The aim is to find which of 8 sheets that contain germanium has an electron affinity of 4.37 eV, within 0.06 eV. The electron affinity is calculated for one candidate at a time, with LDA in SIESTA. Structural relaxation preceded these calculations and was done with PBE+D3(BJ). Earlier calculations give the band gap of every candidate. These values are collected in the table below.

| candidate | form | band gap (eV) |
|---|---|---|
| GeSn3Se7S | single layer | 0.4 |
| SiGe5P6 | 2 layers | 0.7 |
| SiGe2P3 | single layer | 1.7 |
| GeP | 3 layers | 0.5 |
| GaGeTe | single layer | 0.8 |
| CrGeTe3 | single layer | 0.2 |
| GeSn2Se6 | single layer | 0.4 |
| GePbAs2 | 2 layers | 0.1 |

For sheets that contain germanium, earlier results link band gap and electron affinity. Those with a larger band gap mostly have a smaller electron affinity. This relation guides the choice.

1. The first calculation is for GeSn2Se6. It yields an electron affinity of 5.69 eV.
2. The result is above the target. The next candidate, SiGe2P3, has a larger band gap of 1.7 eV and gives 4.07 eV.
3. Since the result is too low, GaGeTe is chosen next for its smaller band gap of 0.8 eV. It yields 4.25 eV.
4. Being below the target, this calls for a candidate with a smaller band gap. SiGe5P6, at 0.7 eV, gives 4.38 eV.

This value is within the tolerance. The search thus ends after four runs with this crystal.